Search of carbon-doped crystals that contain nitrogen for a wanted gap between filled and empty levels

To find a crystal among 10 carbon-doped crystals that contain nitrogen with a gap between filled and empty levels of 0.651 eV (within 0.040 eV), I calculated candidates one at a time using PBE in GPAW. Here is the distance to the site's neighbours for each candidate, taken from earlier calculations:

| candidate | crystal structure | defect | mean distance to neighbours (Å) |
|---|---|---|---|
| Ge3N4 | P6_3/m | C-doped, cell of 28 atoms | 1.924 |
| SiGe5N8 | R-3m | C-doped, cell of 28 atoms | 1.985 |
| Si5GeN8 | I-4 | C-doped, cell of 28 atoms | 1.850 |
| ScAl5N6 | R3 | C-doped, cell of 24 atoms | 2.042 |
| BaSi6N8 | Imm2 | C-doped, cell of 30 atoms | 1.777 |
| ZnGeN2 | R3m | C-doped, cell of 28 atoms | 1.990 |
| Ge5SnN8 | R-3m | C-doped, cell of 28 atoms | 2.065 |
| Si3N4 | I-43d | C-doped, cell of 28 atoms | 1.834 |
| AlN | wurtzite | C-doped, cell of 36 atoms | 1.970 |
| Si3Ge3N8 | Imm2 | C-doped, cell of 28 atoms | 1.958 |

Earlier results for carbon-doped crystals that contain nitrogen show that those with a larger distance to the site's neighbours mostly have a smaller gap between filled and empty levels, which helps guide the choice.

First up is C-doped ZnGeN2, which gives 0.000 eV.

That is too low, so a crystal with a smaller distance to the site's neighbours comes next: C-doped Si3N4, whose distance to the site's neighbours is 1.834 Å. It gives 0.878 eV.

A straight line through the last two results puts the target at a distance to the site's neighbours of about 1.874 Å. Of those left, C-doped Si5GeN8 comes nearest (1.850 Å), and it gives 0.890 eV.

That moved away from the target for C-doped Si5GeN8, so the rule based on distance to the site's neighbours clearly has limits. With the last result too high, C-doped Ge3N4 follows (distance to the site's neighbours 1.924 Å, which is larger), and it gives 0.639 eV.

It falls within the tolerance, so the crystal has been found.